We want to know the share of W replaced by Mo at which WO3 (ReO3 type) has a mean nearest-neighbour distance of 1.9252 Å, to within 0.0004 Å. The runs below were done with CHGNet 0.3.0 in the chgnet package. Keep in mind that runs exist for 0, 25, 50, 75 and 100 % only.

We start at 75 %, which gives 1.9238 Å.

Too low. Since one point says nothing about the direction, we make a second run at 100 %, which gives 1.9237 Å.

Wrong direction. The next run is on the other side, at 50 %, and gives 1.9249 Å.

This is within the tolerance, so the search stops here.